The question here is which of 13 crystals that contain rubidium has a band gap of 0.721 eV, within 0.100 eV. The band gap is calculated with r2SCAN+D3(BJ) in GPAW 26.7.0, one candidate at a time. These values were computed on structures that had already been relaxed with r2SCAN. Below, each candidate is listed with its mean atomic mass, which was known beforehand.

| candidate | structure | mean atomic mass (u) |
|---|---|---|
| Rb2KBi | F-43m | 104.75 |
| Rb3Bi | Fm-3m | 116.35 |
| CsRbLiInCl6 | R3m | 55.28 |
| RbCuS2 | Cmcm | 53.28 |
| RbClO3 | R3m | 33.78 |
| RbIn2AgBr8 | P-1 | 88.52 |
| Rb2AgSbCl6 | Fm-3m | 61.33 |
| RbInBr4 | P2_1/c | 86.65 |
| RbK2Bi | Heusler | 93.16 |
| CsRbCu2S4 | C2/m | 59.21 |
| RbAgO | I4/mmm | 69.78 |
| Rb2S | antifluorite | 67.67 |
| RbCdHCO3 | P-6m2 | 36.98 |

What helps here is that, for crystals that contain rubidium, earlier results show a higher mean atomic mass mostly going with a smaller band gap. I picked candidates on that basis. I started with Rb2AgSbCl6, which gave 1.563 eV. That is too high, so the next candidate has a higher mean atomic mass: RbAgO, with 69.78 u. It gave 1.855 eV. The result for RbAgO did not follow the rule of thumb and moved away from the target. The mean atomic mass is clearly not the only thing that matters, so I kept going. Since the result is above the target, I moved to a higher mean atomic mass and took RbIn2AgBr8 (88.52 u), which gave 1.277 eV. A linear estimate from the last two results points to a mean atomic mass of about 106.55 u. I took Rb2KBi, the nearest of those left with 104.75 u, and got 0.714 eV. Since that is close enough to 0.721 eV, this crystal is the one the search was meant to find, and the search ends after four runs.